Screen of crystals of space group Pmn2_1 that contain silicon by density of states near the Fermi level

The target is a density of states near the Fermi level of 0.803 states/eV per atom, with a tolerance of 0.020 states/eV per atom, among 9 crystals of space group Pmn2_1 that contain silicon. Each candidate is calculated in turn with LDA in SIESTA 5.4.2. These calculations start from structures that had already been relaxed with PBEsol. Below, each candidate is shown with its mean atomic mass, which is available in advance.

```json
[
  {"candidate": "TiSiN", "mean atomic mass (u)": 29.99},
  {"candidate": "NiPtSiGe", "mean atomic mass (u)": 88.62},
  {"candidate": "HfMnSi2", "mean atomic mass (u)": 72.40},
  {"candidate": "ZrMnSi2", "mean atomic mass (u)": 50.58},
  {"candidate": "Pt2SiGe", "mean atomic mass (u)": 122.72},
  {"candidate": "Pd2SiGe", "mean atomic mass (u)": 78.39},
  {"candidate": "NiPdSi2", "mean atomic mass (u)": 55.32},
  {"candidate": "ZrTiSi2", "mean atomic mass (u)": 48.82},
  {"candidate": "TiMnSi2", "mean atomic mass (u)": 39.74}
]
```

Guided by earlier results for crystals of space group Pmn2_1 that contain silicon, the search assumes that a higher mean atomic mass mostly means a lower density of states near the Fermi level.

The search begins with HfMnSi2, which gives 0.424 states/eV per atom. Since the value is below the target, a candidate with a lower mean atomic mass is chosen: TiSiN, at 29.99 u. Its result is 0.911 states/eV per atom. The last two results, joined by a straight line, point to a mean atomic mass near 39.40 u. Next is TiMnSi2, whose mean atomic mass of 39.74 u is the closest remaining. The result is 0.612 states/eV per atom. After three runs, the search ends without a match. Judging from the computed results and the search rule, the mean atomic mass of the wanted crystal is expected to lie between 29.99 u and 39.74 u. No remaining candidate has a mean atomic mass in that interval. The closest result was that of TiSiN, with 0.911 states/eV per atom.